For ZnInCuSb2 (Pmmm), the pressure is sought at which the mean nearest-neighbour distance comes to 2.7326 Å, within 0.0040 Å. Each run is a calculation with PET-OMat-S in UPET 0.3.1. The set of settings at which calculations were possible is limited to 0, 1.5, 3 and 6 GPa.

The starting point is 0 GPa, for which the calculation returns 2.7520 Å. Given that the present result is too high, and given that pressure usually brings the atoms closer together, the appropriate next setting is 1.5 GPa. It gives 2.7306 Å. The result is therefore within the tolerance, and the search concludes.